# Screening crystals of space group Pmmn that contain sulfur for a target formation energy

Using PBEsol in GPAW, candidates from 10 crystals of space group Pmmn that contain sulfur are calculated one after another to find a formation energy of −0.8969 eV/atom, within 0.0300 eV/atom. The following table gives the mean atomic mass of each candidate, which is already known.

```
candidate	mean atomic mass (u)
ZrHfS4	66.3
Fe2PbS2O	66.5
CaFe2S2O	38.6
Ta2S5	74.6
Pb2SeS	131.4
SrFe2S2O	46.6
BaFe2S2O	54.9
V2SeS	53.2
HfSnS4	70.9
HfTiS4	59.1
```

The choice draws on earlier results for crystals of space group Pmmn that contain sulfur: those with a higher mean atomic mass mostly show a higher formation energy. First in line is BaFe2S2O, whose formation energy is −1.1570 eV/atom. This is too low, so a crystal with a higher mean atomic mass is next: Ta2S5, with 74.6 u. It gives −0.6810 eV/atom. Drawing a straight line through the two latest results gives a mean atomic mass of about 65.7 u. Among the remaining crystals, ZrHfS4 (66.3 u) is nearest, with a result of −1.3989 eV/atom. The last two results, joined by a straight line, point to a mean atomic mass near 72.1 u. Next is HfSnS4, whose mean atomic mass of 70.9 u is closest, and it gives −0.8996 eV/atom. Its value matches the target of −0.8969 eV/atom within the tolerance, so the search ends here.